Tuning the gap between filled and empty levels of LaAlO3 (R-3c) by share of Al replaced by Pb

Search over share of Al replaced by Pb for LaAlO3 (R-3c). Goal: gap between filled and empty levels = 0.049 eV within 0.200 eV. Runs: r2SCAN, VASP. Runs are available only at 0, 7.14, 12.5 and 25 %.

At 0 %: 4.381 eV. Result of the first run is above the target. That run already sat at the limit of the range, so the search can only move one way. 7.14 % gives 0.612 eV. Right direction, not far enough. Next at 12.5 %: 0.558 eV. Continue further, to 25 %: 0.098 eV. That meets the tolerance. No further runs needed.

The runs so far are listed below in chronological order.

| share replaced (%) | gap between filled and empty levels (eV) |
|---|---|
| 0 | 4.381 |
| 7.14 | 0.612 |
| 12.5 | 0.558 |
| 25 | 0.098 |